Here's the question: at which biaxial strain in the (11-20) plane does the density of Zn3BeS4 (P3m1) reach 3.61 g/cm³, to within 0.01 g/cm³? We answer it with PET-OMat-S calculations in UPET. Before guessing, remember that the setting can only be -2, -1, 0, +1 and +2 %, because those are the runs we are able to do.

At 0 %, the first calculation comes out at 3.68 g/cm³. With the value too high, and given that stretching a crystal usually lowers its density, the next setting to try is +2 %. It gives 3.59 g/cm³.

Somewhere between 0 % and +2 % the target must be crossed, so we take +1 % and get 3.64 g/cm³. Neither +1 % nor +2 % gets within the tolerance, even though 3.61 g/cm³ lies between their results and they are neighbouring settings. So no setting fits. +2 % is the nearer one at 3.59 g/cm³, and a straight-line estimate gives about +1.6 %.